For ScAl2InN4 (I-4), we look for the biaxial strain in the (001) plane at which the band gap comes to 2.395 eV, allowing 0.008 eV either way. We use PW91 in GPAW for each calculation. A different method, PBE, was used earlier to relax the crystal structures. We can only run the calculations at the following settings: -1, 0, +1 and +2 %. Values in between are not available.

For a start, we try 0 %, which gives 2.453 eV. We are above the target, and one run is not enough to know the direction. So the next run is at -1 %, and it gives 2.457 eV.

The last step went the wrong way, so the next run is at +2 %, on the other side. It gives 2.299 eV. Since the results at 0 % and +2 % are on either side of the target, we pick +1 %, between the two. This gives 2.395 eV. This result is within the tolerance, and we are done after four runs.

The table below lists every run described above, in the order in which it was made.

```
strain (%)  band gap (eV)
0                   2.453
-1                  2.457
2                   2.299
1                   2.395
```